**Adjusting the lattice parameter b of Ti2MoN3 (Immm) by varying the pressure**

In this example we ask at which pressure the lattice parameter b of Ti2MoN3 (Immm) reaches 4.251 Å, within 0.004 Å. We answer the question with calculations using PBE in CP2K. Only the settings 0, 4, 8 and 12 GPa are available for the calculations.

Our starting point is 4 GPa, which gives 4.261 Å.

The value so far is too high. We know that pressure usually shortens the lattice parameters, so the next setting to try is 8 GPa. It gives 4.243 Å.

The results for 4 GPa and 8 GPa bracket the target of 4.251 Å, and there is no setting between them. Neither result lies within the tolerance. The best we can report is 8 GPa, which gives 4.243 Å, together with a linear estimate of about 6.2 GPa for the setting that would meet the target.